A search among point defects in crystals that contain zirconium for a given defect formation energy

The aim of this search is to find which of 10 point defects in crystals that contain zirconium has a defect formation energy of 4.574 eV, within 0.300 eV. The defect formation energy is calculated for one candidate at a time with PET-OMat-S in UPET.

For each candidate, the outward shift of the neighbours has been determined in earlier calculations. These values are as follows.

| candidate | crystal structure | defect | mean outward shift of neighbours (Å) |
|---|---|---|---|
| Zr2Hf3C2N3 | Cm | Hf vacancy (site 1 of 3), cell of 29 atoms | 0.1 |
| Zr5HfN6 | C2/m | Zr vacancy (site 2 of 3), cell of 23 atoms | 0.1 |
| ZrHf6TiC2N6 | Pm | C-on-N antisite (site 1 of 6), cell of 32 atoms | 0.0 |
| ZrHfGe2O8 | I-4 | Ge vacancy (site 2 of 2), cell of 23 atoms | 0.2 |
| ZrHfSe4 | R-3m | Zr vacancy, cell of 23 atoms | 0.0 |
| Ba2ZrSnO6 | I4/m | Ba vacancy, cell of 29 atoms | 0.1 |
| Mg4ZrSi2SnN8 | P1 | Sn-on-Si antisite (site 2 of 2), cell of 32 atoms | 0.3 |
| LiMg14Zr | Amm2 | Mg vacancy (site 2 of 7), cell of 31 atoms | 0.0 |
| Zr3HfC3N | R3m | Hf-on-Zr antisite (site 1 of 3), cell of 32 atoms | 0.0 |
| ZrHf3C2N2 | Pm | Zr vacancy, cell of 31 atoms | 0.1 |

Among point defects in crystals that contain zirconium, earlier results indicate that a larger outward shift of the neighbours mostly goes with a higher defect formation energy. The selection of candidates is guided accordingly.

1. The search started from the Hf-on-Zr antisite in Zr3HfC3N, for which the calculated defect formation energy is -0.163 eV.
2. The result lies below the target. Accordingly, the Hf vacancy in Zr2Hf3C2N3 was selected, whose outward shift of the neighbours of 0.1 Å is larger. Its calculation yielded 4.760 eV.

This crystal meets the requirement, and the search is accordingly closed.